**Finding the strain along [100] under uniaxial stress that gives ZrHf3O8 (Amm2) a chosen volume per atom**

The task is to find the strain along [100] under uniaxial stress at which ZrHf3O8 (Amm2) has a volume per atom of 11.295 Å³, within 0.006 Å³. Calculations with PET-OMat-S, run in UPET, provide the answer. The available runs cover -1.6, -0.8, 0, +0.8 and +1.6 % and nothing in between.

The search opens at 0 %, where the result is 11.325 Å³. The value so far is too high. Since stretching a crystal usually gives it more volume, the next setting to try is -1.6 %, which gives 11.269 Å³.

A linear estimate from the last two results points to about -0.86 %. We run the nearest available setting, -0.8 %, and get 11.295 Å³. With the target reached within the tolerance, no further runs are needed. In total the search took three runs.